**Finding the biaxial strain in the (0001) plane that gives Se (P3_221) a chosen mean nearest-neighbour distance**

The goal is a mean nearest-neighbour distance of 2.4349 Å for Se (P3_221), with a tolerance of 0.0008 Å. We vary the biaxial strain in the (0001) plane and calculate each case with PBE+D3(BJ) in Quantum ESPRESSO 7.5. Not every setting can be computed. The runs are limited to -1.6, -0.8, 0, +0.8 and +1.6 %.

We start at 0 %. The result is 2.4425 Å. We are above the target so far. To learn which way to go, we calculate at +1.6 % as well, which gives 2.4344 Å. This is within the tolerance of the target, so the search ends after two runs. If we interpolate between the runs, 2.4349 Å is reached exactly at roughly +1.501 %.